The question is which pressure gives CuPt (R-3m) a density of 15.969 g/cm³, within 0.040 g/cm³. Runs at several settings with r2SCAN in GPAW answer it. For reference, the available settings are 0, 1.5, 3 and 6 GPa, and no others.

The search starts at 0 GPa, with a result of 15.647 g/cm³.

So far the result is too low, and pressure raises the density. The search therefore continues with 1.5 GPa, and the value becomes 15.756 g/cm³.

The last two points define a straight line that meets the target at about 4.4 GPa. At 3 GPa, the closest available setting, the value is 15.862 g/cm³.

Since the change was in the right direction but too small, we continue to 6 GPa, which yields 16.066 g/cm³.

No setting meets the target of 15.969 g/cm³. The neighbouring settings 3 GPa and 6 GPa give results on either side of it, and both fall outside the tolerance. Of these, 6 GPa comes closest at 16.066 g/cm³. Interpolating linearly, the target would be reached at about 4.6 GPa.